From a set of 14 crystals of space group Fm-3m that contain oxygen, a crystal with a mean nearest-neighbour distance of 2.23 Å, allowing a deviation of 0.01 Å, is to be found. Each candidate is calculated individually in VASP at the PBE level. The mean atomic mass of each candidate is already known and is listed in the following table.

```
candidate,mean atomic mass (u)
KLaHf2O6,63
Ba2ScNbO6,51
Ba2CaMoO6,51
Sr2HfSnO6,57
CaPb2TeO6,68
Ce2ZrZnO6,53
LiLaSn2O6,48
Sr2NbAgO6,47
BaSrRu2O6,52
Ca2MgTeO6,33
ScTaPb2O6,74
K2TaNbO6,45
NaLaRu2O6,46
Ba2HfPbO6,76
```

Candidates are selected using a trend found in earlier results for crystals of space group Fm-3m that contain oxygen: those with a higher mean atomic mass mostly have a larger mean nearest-neighbour distance. As the first candidate, Ba2ScNbO6 is calculated, and its mean nearest-neighbour distance comes out as 2.21 Å. This result is below the target, so a crystal with a higher mean atomic mass is taken next: Sr2HfSnO6, whose mean atomic mass is 57 u. It gives 2.23 Å. This crystal is therefore accepted as the one looked for, and the search is concluded.